For H2C6S2I2O (P-1), the question is what pressure gives a lattice parameter a of 6.556 Å, within 0.020 Å. Runs at different settings were calculated in VASP 6.6.1 with optPBE-vdW. It should be kept in mind that runs are possible only at 0, 1.5, 3 and 4.5 GPa.

Starting at 0 GPa, the calculated value is 7.012 Å.
At this stage the value is too high. Since pressure usually shortens the lattice parameters, the search moved to 1.5 GPa, and the calculation there gave 6.792 Å.
Following a straight line through the last two points, the target should be reached at about 3.1 GPa. At 3 GPa, the closest setting available, the result is 6.661 Å.
From the last two runs, a straight line would reach the target near 4.2 GPa. Since the nearest available setting is 4.5 GPa, the next run uses it and gives 6.569 Å.
This result is close enough to the target of 6.556 Å, and the search stops after four runs.